### A target density among crystals of space group Cmmm

Using r2SCAN in VASP, we work through 10 crystals of space group Cmmm, one at a time, in search of a density of 6.6 g/cm³ within 0.4 g/cm³.

Each candidate comes with a known mean atomic mass, collected in the table below.

| candidate | mean atomic mass (u) |
|---|---|
| HfSnSe4 | 102.18 |
| ReW | 185.03 |
| TiVSi2 | 38.74 |
| ZrSn2Pb3O9 | 72.95 |
| ScNi2Pt3 | 124.60 |
| Ga4TeSeO4 | 54.95 |
| Sr2Br2O | 70.21 |
| NaSrTa2O6 | 56.85 |
| HfW2N | 140.04 |
| ZnCd2Co6Si3 | 60.67 |

Earlier results for crystals of space group Cmmm show that those with a higher mean atomic mass mostly have a higher density. This guides the choice of candidates.

1. The search starts at HfW2N, whose density is 15.9 g/cm³.
2. Since the result is too high, the next candidate has a lower mean atomic mass. We choose NaSrTa2O6 (56.85 u) and obtain 7.5 g/cm³.
3. A straight line through the last two results puts the target at a mean atomic mass of about 47.94 u. Of the remaining candidates, Ga4TeSeO4 comes closest, with 54.95 u, and gives 6.4 g/cm³.

With this value within the tolerance, the search has found its crystal after three runs.